# Screening of films that contain nitrogen for a target ionisation energy

The question addressed was which of 9 films that contain nitrogen attains an ionisation energy of 5.6 eV, within 0.1 eV. The ionisation energy was calculated successively for single candidates, using LDA with Quantum ESPRESSO 7.5. The geometries used were obtained from a preceding relaxation with PBE. The candidates are listed below together with their band gap, taken from earlier calculations.

```
candidate,crystal structure,film,band gap (eV)
Si2CN4(100),Aea2,13.8 Å,3.6
Al5In2N7(0001),–,"15 Å, In at the surface",0.4
Ta3N5(001),Cmcm,5.2 Å,0.8
Ge15Sb2N18(0001),–,"8 Å, Sb at the surface",0.7
YN(001),rock salt,9.8 Å,0.2
Ge15As2N18(0001),–,"8 Å, As at the surface",0.8
In2PN(11-20),P3m1,3.9 Å,1.4
Al3PN2(110),Cmc2_1,5.0 Å,1.9
Ge3N4(0001),–,"8 Å, N at the surface",0.7
```

Among films that contain nitrogen, a larger band gap has mostly been found together with a higher ionisation energy in earlier results. The choice of the next candidate is guided by this.

For Ge15Sb2N18(0001), calculated first, the result was 5.4 eV. Since the last result was too low, a candidate with a larger band gap was taken. For Ta3N5(001) (0.8 eV), 5.6 eV was obtained. This crystal meets the tolerance and is recorded as the result of the search, which required two runs.